From a set of 15 crystals of space group F-43m, a crystal with a Fermi velocity of 2.284 ×10⁵ m/s, within 0.300 ×10⁵ m/s, is to be found by successive PBEsol calculations with Quantum ESPRESSO 7.5.

Earlier calculations provide the mean nearest-neighbour distance of every candidate, and these values are collected below.

| candidate | mean nearest-neighbour distance (Å) |
|---|---|
| Li2AlPt | 2.594 |
| GaCoNiCu | 2.446 |
| LiAlCuAu | 2.605 |
| MnNiRhSn | 2.643 |
| Mn2CoSb | 2.555 |
| LiZnPtSn | 2.726 |
| FeCoNi2 | 2.403 |
| HfCoNiRu | 2.610 |
| LiAgPtSn | 2.765 |
| MnNiRhGe | 2.546 |
| HfTlIrRu | 2.792 |
| LiMgPtSn | 2.776 |
| TaMnAlNi | 2.562 |
| InNiPd2 | 2.674 |
| MnNiRhPb | 2.688 |

Candidates are selected on the basis that, for crystals of space group F-43m, earlier results mostly link a larger mean nearest-neighbour distance with a higher Fermi velocity.

For MnNiRhSn, chosen as the starting candidate, the Fermi velocity is found to be 4.099 ×10⁵ m/s. As the result is too high, Li2AlPt is calculated next, its mean nearest-neighbour distance of 2.594 Å being smaller. It yields 8.673 ×10⁵ m/s. For Li2AlPt, the deviation from the target increases rather than decreases, which shows that the mean nearest-neighbour distance is not all that matters. The search proceeds. As the result is too high, FeCoNi2 is calculated next, its mean nearest-neighbour distance of 2.403 Å being smaller. It yields 2.346 ×10⁵ m/s. The target of 2.284 ×10⁵ m/s is thus met by this crystal, and no further candidates were examined.